**Selecting from crystals of space group I4/mmm by elastic constant C11**

Sought among 13 crystals of space group I4/mmm: an elastic constant C11 of 280.3 GPa, within 10.0 GPa. Candidates are calculated one at a time with PET-OMat-S in UPET 0.3.1. Earlier calculations give the mean nearest-neighbour distance of each candidate:

| candidate | mean nearest-neighbour distance (Å) |
|---|---|
| NiCuSn | 2.562 |
| LaMn4Ga8 | 2.665 |
| HfAl3 | 2.830 |
| Hf2Cr3N5 | 2.064 |
| Zn2AlCo3 | 2.476 |
| Mn4Al3 | 2.442 |
| CoNi2Sn6 | 2.693 |
| Hf5C2N3 | 2.254 |
| Hf2Nb2AlN5 | 2.145 |
| Nb4CrN5 | 2.150 |
| YGa2Pt2 | 2.635 |
| Na5BrCl4 | 2.834 |
| Al3W2 | 2.673 |

In earlier results for crystals of space group I4/mmm, mean nearest-neighbour distances and elastic constants C11 mostly move in opposite directions: a larger mean nearest-neighbour distance usually means a lower elastic constant C11. This guides the choice. For LaMn4Ga8, the first candidate, elastic constant C11 is 147.8 GPa. Since the result falls short, the next pick has a smaller mean nearest-neighbour distance: Mn4Al3 at 2.442 Å, yielding 282.7 GPa. Match found after two runs: this crystal meets 280.3 GPa within tolerance.